The question is at which pressure the lattice parameter b of TaVO5 (Pm) reaches 3.6285 Å, within 0.0030 Å. It is answered by PBE calculations in SIESTA. Only the settings 0, 1.5, 3, 4.5 and 6 GPa can be used for the runs.

At 0 GPa, a value of 3.6460 Å is found in the first run. Because pressure usually shortens the lattice parameters, a value that is too high indicates on which side the next setting should lie. The setting 1.5 GPa was taken and yielded 3.6287 Å. Since the tolerance is satisfied, the search stops at this point, after two runs.